Which of 13 crystals that contain technetium has a density of states near the Fermi level of 0.72 states/eV per atom, within 0.02 states/eV per atom? The density of states near the Fermi level is calculated with PBEsol in VASP, one candidate at a time. For each candidate, the mean nearest-neighbour distance is known from earlier calculations:

| candidate | structure | mean nearest-neighbour distance (Å) |
|---|---|---|
| TcO2 | P4_2/mnm | 1.9210 |
| TcWO6 | P4/mmm | 1.8691 |
| OsTcO6 | P4/mmm | 1.8588 |
| TcW3 | Pm-3n | 2.5650 |
| AlTc2 | I4/mmm | 2.5995 |
| TcO2 | fluorite | 2.0784 |
| TcSi | P2_13 | 2.3801 |
| TcO2 | I4_1/amd | 1.9677 |
| TiTc | CsCl type | 2.6556 |
| CsGaTc2O6 | P4/mmm | 1.9749 |
| ReTcO6 | P4/mmm | 1.8721 |
| SrCaScTcO6 | F-43m | 2.1042 |
| TcN | NiAs type | 2.1329 |

For crystals that contain technetium, earlier results indicate that the density of states near the Fermi level is mostly higher where the mean nearest-neighbour distance is larger. The choice of candidates follows this trend.

Candidate 1, TcN, yields 0.59 states/eV per atom. The result falls short of the target. Moving to a larger mean nearest-neighbour distance, we take TcSi (2.3801 Å), which gives 0.71 states/eV per atom. This value matches the target of 0.72 states/eV per atom within the tolerance, so the search ends with this crystal.